Calculations with LAK, carried out in VASP 6.6.1 for one candidate after another, are used to find which of 10 crystals of space group P-43m that contain phosphorus has a density of 2.716 g/cm³ within 0.090 g/cm³.

Already available for all candidates is the mean atomic mass, listed in the following table.

| candidate | mean atomic mass (u) |
|---|---|
| Ga4As3P | 67 |
| In4SbP3 | 84 |
| Ga4Sb3P | 84 |
| Al4As3P | 45 |
| AlB3P4 | 23 |
| Al4AsP3 | 34 |
| In4As3P | 89 |
| Ga3InP4 | 56 |
| Al3BP4 | 27 |
| GaIn3P4 | 67 |

Previous results for crystals of space group P-43m that contain phosphorus indicate that a higher mean atomic mass mostly comes with a higher density. Candidates are chosen with this in mind.

We begin with Ga3InP4, which gives 4.145 g/cm³.

The result lies above the target. The next candidate therefore has a lower mean atomic mass, namely AlB3P4 at 23 u, and gives 2.713 g/cm³.

The crystal sought is therefore this one, found within the tolerance of the target after two runs.